Identifying a crystal with the required Young's modulus among crystals that contain oxygen

From a set of 12 crystals that contain oxygen, a crystal with a Young's modulus of 134.0 GPa is sought, with a tolerance of 5.0 GPa. The Young's modulus is computed for one candidate at a time using MACE-MPA-0 in MACE 0.3.16. For all candidates, the formation energy has already been calculated. The values are collected below.

```
candidate   structure  formation energy (eV/atom)
ScIn3O6           R32                      -2.199
Hf2SiGeO8        C2/m                      -2.886
CaMgO4         P2_1/c                      -1.959
Mg4HfSiO8        C2/m                      -2.950
Zn3CdSn2O8         Pm                      -1.567
Ca2AlSbO6       Fm-3m                      -2.624
MgCdO2           Pmmn                      -1.935
HfNbO4         P2_1/c                      -3.103
ZrHfGeSnO6        R3m                      -2.620
HfSiGeSnO8         P2                      -2.477
Zn2Al3GaO8       R-3m                      -2.559
YTiAl2O6           R3                      -3.153
```

The selection of candidates is guided by earlier results for crystals that contain oxygen, in which a higher formation energy mostly goes with a lower Young's modulus. Starting with ZrHfGeSnO6, the result obtained is 110.0 GPa. The value lies below the target. The search therefore moves to Hf2SiGeO8, whose formation energy of -2.886 eV/atom is lower, and obtains 293.8 GPa. From the last two results, a linear estimate indicates a formation energy of approximately -2.655 eV/atom. The next candidate is therefore Ca2AlSbO6 (-2.624 eV/atom), with the result 244.1 GPa. The search ends without a match. Based on the results so far and the rule that guided the search, the wanted crystal should have a formation energy between -2.624 eV/atom and -2.620 eV/atom, but none of the remaining candidates falls in that interval. After three runs, the closest result was that of ZrHfGeSnO6, at 110.0 GPa.